Searching crystals that contain antimony for a chosen estimated Vickers hardness

The search ran over 9 crystals that contain antimony, looking for an estimated Vickers hardness of 3.4 GPa within 0.1 GPa. Candidates were calculated one after another with PET-OMat-S in UPET. From earlier calculations we already had the formation energy of each candidate, listed below.

| candidate | structure | formation energy (eV/atom) |
|---|---|---|
| Al2InSbP2 | I-4m2 | -0.2980 |
| Al6Sb3AsP2 | Pmm2 | -0.3159 |
| In4Sb3P | Pmm2 | -0.1188 |
| Ga3In4Sb6As | R3m | -0.1252 |
| Al5Sb2P3 | R3m | -0.3573 |
| GaIn2Sb2P | Imm2 | -0.1266 |
| Ga2InSbP2 | Imm2 | -0.2227 |
| AlInBSb3 | Cc | 0.1590 |
| In4BSb5 | Cm | 0.0884 |

Earlier work on crystals that contain antimony had shown that a higher formation energy mostly meant a lower estimated Vickers hardness, so we chose accordingly.

1. Our first calculation was for Al2InSbP2 and gave an estimated Vickers hardness of 5.0 GPa.
2. With the result above the target, we chose In4BSb5, which had a higher formation energy at 0.0884 eV/atom, and got 3.4 GPa.

That matched the target of 3.4 GPa, and the search ended after two runs.